Which of 13 crystals that contain tin has an effective electron mass of 0.35 mₑ, within 0.01 mₑ? To answer this, I calculated the effective electron mass of one candidate after another with AM05 in SIESTA. I took the geometries from a prior relaxation with PBEsol. Earlier calculations provide the band gap for each candidate, as listed in the following table.

| candidate | band gap (eV) |
|---|---|
| SrCaSn2O6 (Fm-3m) | 1.2 |
| Si2GeSnO8 (Imm2) | 2.3 |
| BaSr3Sn4O12 (Pmm2) | 1.5 |
| Cd2SiSnO6 (R3) | 1.6 |
| SnS2 (I-42d) | 1.9 |
| SrSnO3 (Imma) | 1.7 |
| Ba3SrSn4O12 (Pmm2) | 1.0 |
| Zn2GeSn2O8 (C2/m) | 1.6 |
| HfSiGeSnO8 (I-4) | 2.6 |
| Sr3Zr2SnO9 (P4/mmm) | 2.8 |
| GeSn2N4 (P2_1/m) | 0.6 |
| SnSiO4 (P2) | 2.7 |
| ZrHfSn2Pb4O12 (Amm2) | 2.2 |

Among crystals that contain tin, a larger band gap has mostly gone with a larger effective electron mass in earlier results, and I chose candidates accordingly.

1. The first candidate is Si2GeSnO8, whose effective electron mass comes out as 0.31 mₑ.
2. Since the result falls short of the target, the next candidate has a larger band gap. I took HfSiGeSnO8 (2.6 eV) and obtained 0.35 mₑ.

The search therefore ends here, with this crystal as the one sought.